Locating a prescribed longitudinal speed of sound among crystals that contain gold

Task: among 14 crystals that contain gold, find one with a longitudinal speed of sound of 3.223 km/s (tolerance 0.090 km/s). Method: r2SCAN, in VASP 6.6.1, one candidate per run.

For each candidate, the mean nearest-neighbour distance is already available from earlier calculations:

```
candidate             mean nearest-neighbour distance (Å)
Au7W (Fm-3m)                                       2.9057
Au2O (Pn-3m)                                       2.0492
Co3Au (Cu3Au type)                                 2.6169
AuSn (R-3m)                                        2.8470
Ca6AuSiN2 (Fm-3m)                                  2.6032
AuPb (NiAs type)                                   2.9120
Ta3Au (Pm-3n)                                      2.6839
ThAu (Cmcm)                                        3.0220
AuPd3 (Cu3Au type)                                 2.8046
Cu3Au (Cu3Au type)                                 2.6436
AlAuTe2 (I-42d)                                    2.6670
Al2Au (antifluorite)                               2.6002
RbAu (CsCl type)                                   3.5499
InAu2Sn (P-6m2)                                    2.8330
```

Earlier results for crystals that contain gold show that those with a larger mean nearest-neighbour distance mostly have a lower longitudinal speed of sound. This guides the choice among the candidates.

For ThAu, the first candidate, the longitudinal speed of sound is 3.080 km/s. Too low. Next candidate, smaller in mean nearest-neighbour distance: AuPb (2.9120 Å), with 2.620 km/s. With AuPb, the result moved away from the target. The rule of thumb fails here, so mean nearest-neighbour distance is not the only factor. The search continues. Since the last result is too low, the next candidate has a smaller mean nearest-neighbour distance: Ta3Au, at 2.6839 Å, giving 4.302 km/s. Linear estimate from the last two results: mean nearest-neighbour distance about 2.8302 Å. Closest remaining candidate: InAu2Sn, at 2.8330 Å. Result: 3.189 km/s. This meets the target of 3.223 km/s, so the search ends with this crystal.